Selection by change in volume per atom from point defects in crystals that contain carbon

The search covers 13 point defects in crystals that contain carbon. Change in volume per atom is calculated successively with LDA in the unnamed plane-wave code until a value within 0.1 % of 1.3 % is found. Table: distance to the site's neighbours per candidate, from earlier calculations.

```
candidate  crystal structure                                                              defect  mean distance to neighbours (Å)
Ta2Nb4C3                  Cm                                          Sn-doped, cell of 27 atoms                            2.414
SiGe2C                   R3m                                           P-doped, cell of 28 atoms                            1.832
Si6SnC                 P-42m                                          Sb-doped, cell of 32 atoms                            2.366
Mo2C                    Pbcn                                                             12.5% W                            2.086
TiTa3C3                  R3m                                          Nb-doped, cell of 28 atoms                            2.224
TiWC2                   R-3m                                           B-doped, cell of 52 atoms                            2.172
TaNb2C3                 Immm   Bi-doped, +2% biaxial strain in the (001) plane, cell of 30 atoms                            2.338
HfTa2C3                 Immm  B-doped, −1.5% biaxial strain in the (001) plane, cell of 30 atoms                            2.238
Si2Ge3C                 Imm2                                                            16.7% Bi                            2.485
WMo2C3                 P-6m2                                          Cr-doped, cell of 24 atoms                            2.125
TiTaNbC3                P3m1                                          Mo-doped, cell of 24 atoms                            2.182
Nb2CN                  P-6m2                                          Cl-doped, cell of 48 atoms                            2.343
Si4Ge3C                   Cm                                           B-doped, cell of 32 atoms                            2.066
```

In earlier results for point defects in crystals that contain carbon, distance to the site's neighbours and change in volume per atom mostly rise together: a larger distance to the site's neighbours means a larger change in volume per atom. This informs which candidate is tried.

For Mo-doped TiTaNbC3, the first candidate, the calculation gives −0.7 %. The result falls short of the target. The next choice, Cl-doped Nb2CN, has a larger distance to the site's neighbours of 2.343 Å and gives 1.4 %. Search complete: this crystal meets 1.3 %.